Which of the films that contain cadmium reaches the wanted surface energy?

Among 12 films that contain cadmium, we look for a surface energy of 0.26 J/m² within 0.01 J/m², running r2SCAN calculations in VASP for one candidate at a time. The following table collects the mean nearest-neighbour distance of the candidates from earlier calculations.

| candidate | crystal structure | film | mean nearest-neighbour distance (Å) |
|---|---|---|---|
| CdHg2Te3(11-20) | P3m1 | 4.6 Å | 2.7633 |
| Cd3SeS2(110) | Cmc2_1 | 6.3 Å | 2.5109 |
| MgCdSeS(11-20) | P3m1 | 6.2 Å | 2.4665 |
| CdPb4Te4S(11-20) | R3m | 4.4 Å | 2.8869 |
| MgZn3CdSe5(100) | Imm2 | 4.1 Å | 2.4101 |
| CdF2(111) | fluorite | 15.6 Å | 2.3408 |
| CdSb2(100) | Pna2_1 | 5.7 Å | 2.7976 |
| Cd2TeS(11-20) | R3m | 8.7 Å | 2.5763 |
| Cd5SeS4(100) | Imm2 | 8.3 Å | 2.5028 |
| Cd5Se2S3(100) | I-4m2 | 8.4 Å | 2.5284 |
| ZnCdSeS(010) | Pmc2_1 | 21.1 Å | 2.4225 |
| MgCd2S3(100) | Pmn2_1 | 8.2 Å | 2.4408 |

Earlier results for films that contain cadmium show that those with a larger mean nearest-neighbour distance mostly have a lower surface energy, and this guides the choice.

The search begins with MgCdSeS(11-20). Its surface energy is 0.47 J/m². Too high. We therefore turn to CdHg2Te3(11-20), whose mean nearest-neighbour distance is larger at 2.7633 Å, and obtain 0.15 J/m². Too low. We therefore turn to Cd2TeS(11-20), whose mean nearest-neighbour distance is smaller at 2.5763 Å, and obtain 0.26 J/m². The result identifies this crystal as the one sought, which completes the search.